**Finding the biaxial strain in the (0001) plane that gives GdAgS2 (R3m) a chosen density**

For GdAgS2 (R3m), the density should reach 5.271 g/cm³, within 0.007 g/cm³. The task is to find the biaxial strain in the (0001) plane at which this happens. Each run is a MACE-MPA-0 calculation in MACE. The set of possible settings is -3.6, -2.4, -1.2 and 0 %, and no others can be run.

At 0 %, the first run gives 5.135 g/cm³. So far the result is too low. Since stretching a crystal usually lowers its density, the next setting should be -2.4 %. The run with -2.4 % gives 5.223 g/cm³. The last two runs define a straight line. This line reaches the target at roughly -3.7 %. The run at the nearest setting, -3.6 %, gives 5.272 g/cm³. The result matches 5.271 g/cm³ within the tolerance. So the search stops after three runs.